Looking for the pressure that puts the maximum atomic spin moment of ZnFeCoSi (F-43m) at 2.338 μB to within 0.007 μB, using PBE calculations in GPAW. The available settings are limited to 0, 3, 6 and 9 GPa, and the answer must be sought among these.

First run at 9 GPa: 2.299 μB. Since the first run already used an extreme setting and its value was too low, the search can only move one way. 6 GPa is next and gives 2.342 μB. Close enough to 2.338 μB, so we're done.